The thickness of a film with (010) faces at which NiAuSn8 (C222) reaches a given surface energy

Question: at which thickness of a film with (010) faces does the surface energy of NiAuSn8 (C222) reach 0.546 J/m², within 0.005 J/m²? Calculations with LDA in VASP answer it. Runs can be made only at 5.7, 11.4, 17.1 and 22.8 Å. Settings in between cannot be run.

Start at 5.7 Å. Result: 0.437 J/m². A value that is too low at an end setting leaves one direction open. The search takes that direction. 17.1 Å gives 0.530 J/m². The step was in the right direction. It was too small. At 22.8 Å the value is 0.544 J/m². The result is close enough to the target 0.546 J/m². No further run is needed.